### Adjusting biaxial strain in the (0001) plane to obtain a given mean nearest-neighbour distance for Ga4SeS3 (P3m1)

Using GPAW 26.7.0 with PBE+D3(BJ), I determine at which biaxial strain in the (0001) plane the mean nearest-neighbour distance of Ga4SeS3 (P3m1) is 2.379 Å, to within 0.001 Å. The set of settings I can compute is fixed to -2.4, -1.6, -0.8 and 0 %, and no other setting can be checked.

The first run, at 0 %, gives 2.387 Å. The result so far is too high. Since stretching a crystal usually moves its atoms apart, I move to -1.6 %, which gives 2.372 Å. From a straight line through the last two results, I expect the target near -0.85 %. At -0.8 %, the nearest setting I can use, the result is 2.379 Å. This is within the tolerance, so I stop here.